The question is this. At which pressure does the mean nearest-neighbour distance of HfWO5 (Pmma) reach 1.9053 Å, within 0.0009 Å? We answer it with calculations using PBEsol in VASP. The choice is restricted. Runs are possible at 0, 2.5, 5 and 10 GPa, and not at values in between.

A first calculation at 0 GPa gives 1.9150 Å. Here the result is too high. Since pressure usually brings the atoms closer together, we can tell where to look rather than guess. The next run uses 5 GPa, and it yields 1.9057 Å. This meets the target of 1.9053 Å within the tolerance. The search took two runs.